## The minimum direct gap of crystals of two elements: finding a suitable crystal

Among 10 crystals of two elements, we seek one whose minimum direct gap is 5.589 eV, to within 0.100 eV. Each candidate is calculated in turn with r2SCAN+rVV10, using VASP. The structures on which these results rest had been relaxed with PBEsol beforehand. The mean atomic mass of each candidate is already known and is listed below.

| candidate | mean atomic mass (u) |
|---|---|
| ZnS (wurtzite) | 48.7 |
| Y2O3 (Ia-3) | 45.2 |
| SiO2 (P3_221) | 20.0 |
| AlSb (zinc blende) | 74.4 |
| Y2O3 (P-3m1) | 45.2 |
| Ta2O5 (I4/mmm) | 63.1 |
| MgO (rock salt) | 20.2 |
| TiO2 (Pnma) | 26.6 |
| HfO2 (fluorite) | 70.2 |
| SnO2 (Pbcn) | 50.2 |

For crystals of two elements, earlier results indicate that the minimum direct gap is mostly smaller where the mean atomic mass is higher. The choice of candidate is guided accordingly.

We begin with TiO2, for which the calculation gives 3.748 eV. As the result is too low, we proceed to SiO2, whose mean atomic mass of 20.0 u is lower. The calculation gives 6.654 eV. Joining the last two results by a straight line, we expect the target at a mean atomic mass of roughly 22.4 u. Among the candidates left, MgO (20.2 u) is nearest, and its result is 5.577 eV. The result matches the target of 5.589 eV within the tolerance, so this is the crystal we were looking for.